For Ge3SnO8 (P2), the share of Ge replaced by Si is sought at which the lattice parameter c comes to 4.92 Å (within 0.01 Å). Calculations with PBEsol in Quantum ESPRESSO 7.5 were used for this. The available settings are limited to 0, 33.3, 66.7 and 100 %.

The first run, at 33.3 %, gives 4.83 Å.
Because the value lies below the target and the direction is unknown after one run, a run at 0 % followed. It gives 4.91 Å.
With this, the tolerance is satisfied and the search was stopped.